## Screening crystals of four elements by minimum direct gap

Our goal is a minimum direct gap of 5.542 eV, within 0.090 eV, among 9 crystals of four elements. We run HSE06@PBE in GPAW on one candidate at a time. The geometries come from an earlier relaxation with r2SCAN. The following table gives the known mean atomic mass for each candidate.

```
candidate              mean atomic mass (u)
LaYH6O6 (P-6)                          23.6
Sr2NbInO6 (Fm-3m)                      47.9
Cs2NaBiCl6 (Fm-3m)                     71.0
La3AgSnS7 (P6_3)                       72.3
Ba3Ta2SnO9 (P6_3/mmc)                  69.1
Ba3Ta2PbO9 (P6_3/mmc)                  75.0
GePbH2O4 (I-42d)                       43.2
SrZr2PbO6 (Amm2)                       57.3
CsTlICl (P4mm)                        124.9
```

Earlier results for crystals of four elements show that those with a higher mean atomic mass mostly have a smaller minimum direct gap. We use this to guide the choice.

For SrZr2PbO6, the first crystal we try, the result is 5.071 eV.

That is too low, so we move to a crystal with a lower mean atomic mass: GePbH2O4, at 43.2 u. It gives 5.342 eV.

The last two results give a linear estimate of about 32.8 u for the mean atomic mass. Of the crystals still left, LaYH6O6 is closest at 23.6 u. Its result is 5.502 eV.

This crystal meets the target of 5.542 eV within the tolerance, so we stop after three runs.